The strain along [010] under uniaxial stress at which the band gap of Na3MnPCO7 (P2_1/m) equals 2.009 eV within 0.007 eV is sought. Calculations are carried out with PBEsol in GPAW. Runs are restricted to the settings -1.6, -0.8, 0, +0.8 and +1.6 %.

The first run is made at +0.8 % and gives 1.972 eV. This value is below the target. Since the direction of the required change cannot be inferred from a single run, a second run is made at 0 %, which gives 1.937 eV. A straight line through the last two runs reaches the target at about +1.65 %. The nearest available setting, +1.6 %, is used next and gives 2.011 eV. This result is accepted as within the tolerance, and the search is concluded.